## Target Fermi velocity of TiRu2W (P4/mmm) and the biaxial strain in the (001) plane that yields it

For TiRu2W (P4/mmm), we vary the biaxial strain in the (001) plane until the Fermi velocity matches 4.578 ×10⁵ m/s within 0.060 ×10⁵ m/s. All runs use PW91 in FLEUR. The crystal structures come from a prior relaxation with PBEsol. The available settings are limited to -3, -1.5, 0, +1.5 and +3 %.

At +3 %, the first calculation yields 3.457 ×10⁵ m/s. The result at the extreme setting lies below the target, which leaves settings on a single side. Of these, +1.5 % is the next to run, and it returns 4.073 ×10⁵ m/s. A straight line through the last two runs reaches the target at about +0.3 %. The nearest available setting is 0 %, which gives 4.459 ×10⁵ m/s.

The last step went the right way but not far enough, so we continue to -3 %. This gives 5.062 ×10⁵ m/s. Between -3 % and 0 %, where the target lies, we try -1.5 % and obtain 4.759 ×10⁵ m/s. No setting meets the tolerance. The target of 4.578 ×10⁵ m/s lies between the results for -1.5 % and 0 %, which are neighbouring settings, but neither result falls within the tolerance. The closer of the two is 0 %, with 4.459 ×10⁵ m/s. A linear interpolation between the two results reaches the target at about -0.6 %.